At what strain along [0001] under uniaxial stress does the minimum optical phonon frequency of TiNbAlC (P-6m2) reach 88.65 cm⁻¹ within 0.40 cm⁻¹? Runs with PET-MAD-S 1.6 in UPET 0.3.1 settle this. Calculations are available only at 0, +1, +2 and +3 %, so the answer must be chosen from these settings.

Starting at 0 % gives 94.25 cm⁻¹. A value above the target at the extreme first setting leaves only the settings on one side. Of these, +1 % comes next and yields 91.26 cm⁻¹. A straight line through the last two runs reaches the target near +1.9 %. The nearest available setting, +2 %, gives 88.49 cm⁻¹. With this result inside the tolerance, the search stops.